**Search for a target minimum direct gap in a set of crystals of space group P-4m2**

This brief records a search among 9 crystals of space group P-4m2 for a minimum direct gap of 0.24 eV (tolerance 0.03 eV). Each candidate is calculated in turn with CP2K 2026.2 at the rev-vdW-DF2 level. The mean nearest-neighbour distance of each candidate is known from earlier calculations and is listed below.

```
candidate    mean nearest-neighbour distance (Å)
ZnCdSe2                                   2.5423
Al2SbP                                    2.4932
CdZnS2                                    2.4173
CdSnS2                                    2.6458
InAlSb2                                   2.7481
Zn2SeS                                    2.3921
Al2Ga2SbAs3                               2.5206
ZrHfO4                                    2.0678
CdPbS2                                    2.6606
```

Previous calculations on crystals of space group P-4m2 show that a smaller minimum direct gap is mostly found together with a larger mean nearest-neighbour distance. The next candidate is chosen with this in mind. The first candidate is CdSnS2, with a minimum direct gap of 0.90 eV. Being too high, the last result points to a larger mean nearest-neighbour distance. InAlSb2, with 2.7481 Å, is calculated next and gives 0.25 eV. This crystal therefore meets the requirement, and the search concludes after two runs.